## Finding the biaxial strain in the (001) plane that gives Si3GeC2 (Cm) a target volume per atom

At which biaxial strain in the (001) plane does the volume per atom of Si3GeC2 (Cm) reach 12.68 Å³, within 0.02 Å³? Answered by PET-MAD-S 1.6 calculations in UPET. Only -2.4, -1.6, -0.8 and 0 % are available as settings.

At 0 % the result is 13.07 Å³. Stretching a crystal usually gives it more volume. With the value too high, this points to -1.6 %, which gives 12.79 Å³. A straight line through the last two runs reaches the target near -2.23 %. The nearest available setting is -2.4 %, which gives 12.67 Å³. This lies within tolerance. No further runs are needed.